### Finding a crystal with a wanted density among crystals of space group R3m that contain sulfur

Using optB86b-vdW in VASP, we will calculate the density of 14 crystals of space group R3m that contain sulfur one by one until we find one at 9.1 g/cm³, allowing a deviation of 0.2 g/cm³. To guide the choice, the table below gives the known mean atomic mass for every candidate.

| candidate | mean atomic mass (u) |
|---|---|
| WTeS | 114.50 |
| NaCSN | 20.27 |
| La4Te3S3 | 103.46 |
| MoTeS | 85.20 |
| Ge2TeS | 76.23 |
| GeS | 52.34 |
| NiS | 45.38 |
| Mg2Hg3SeS4 | 85.76 |
| Mg2Zn3SeS4 | 45.20 |
| Al2CS | 24.51 |
| WS2 | 82.65 |
| InS | 73.44 |
| MgSO | 24.12 |
| ZnSnS2 | 62.05 |

Since earlier results for crystals of space group R3m that contain sulfur show that a higher mean atomic mass mostly comes with a higher density, the mean atomic mass gives us a hint about where to look. The first candidate is NaCSN, and its density comes out as 1.7 g/cm³. That falls short, so the next candidate is WTeS, with a higher mean atomic mass of 114.50 u. Its result is 9.0 g/cm³. This is the crystal we were looking for, so the search is finished.